Question: which share of Sn replaced by Ge brings the volume per atom of Si3Sn (P3m1) to 21.46 Å³, within 0.10 Å³? We use PBEsol calculations in the unnamed plane-wave code to find out. Only the settings 0, 33.3, 66.7 and 100 % can be used for the runs.

The search starts at 0 %, with a result of 23.24 Å³. The first run used the setting at one end of the range, and its value is too high. Only settings on one side are left. The next run uses 33.3 %. It gives 22.32 Å³. A linear estimate from the last two runs gives about 64 %. The nearest setting available is 66.7 %. There we get 21.43 Å³. The result is within the tolerance. The search is done.

All runs are collected in the following table, in the order in which they were made.

```
share replaced (%)  volume per atom (Å³)
0                                  23.24
33.3                               22.32
66.7                               21.43
```